A volume per atom of 32.56 Å³, within 0.60 Å³, is wanted from one of 11 crystals that contain tin. Calculations with PBE in CP2K test the candidates one after another.

The table gives the known mean atomic mass of each candidate.

| candidate | mean atomic mass (u) |
|---|---|
| Sc2GeSnO7 (Cm) | 35.7 |
| SnPbP2 (P2/m) | 97.0 |
| Ni3Sn4 (C2/m) | 93.0 |
| SnP (rock salt) | 74.8 |
| AgAuSn2 (P-3m1) | 135.6 |
| Cu6SnSb (P4/mmm) | 77.7 |
| Si10GeSn (Cm) | 39.3 |
| SiSnPb (P3m1) | 118.0 |
| NbSn2BiO6 (P4/mmm) | 63.5 |
| TaSnS8 (P422) | 55.6 |
| Si5SnC6 (P31m) | 27.6 |

Among crystals that contain tin, those with a higher mean atomic mass mostly have a larger volume per atom, according to earlier results. The search follows this. Starting with TaSnS8, we obtain 22.46 Å³. Since the value is too low, the next candidate has a higher mean atomic mass. That is SnPbP2, with 97.0 u. Its result is 28.53 Å³. A straight line through the last two results puts the target at a mean atomic mass of about 124.5 u. The closest remaining candidate is SiSnPb, at 118.0 u. It gives 32.61 Å³. So this crystal is the one. The search took three runs.